Setting the band gap of CdZnS2 (R3m) by thickness of a film with (11-20) faces

At which thickness of a film with (11-20) faces does the band gap of CdZnS2 (R3m) reach 2.46 eV, within 0.01 eV? Calculations with r2SCAN in VASP are used to find out. For this, the options are 5.9, 7.9, 9.9 and 11.8 Å, with nothing outside that list.

Run one is at 11.8 Å and comes out at 2.29 eV.

Run one used an extreme setting, and its value was too low. That leaves settings on one side only, and 7.9 Å comes next, giving 2.44 eV.

That moved in the right direction, though not far enough. Going on to 5.9 Å gives 2.46 eV.

That falls within tolerance, which finishes the search in three runs.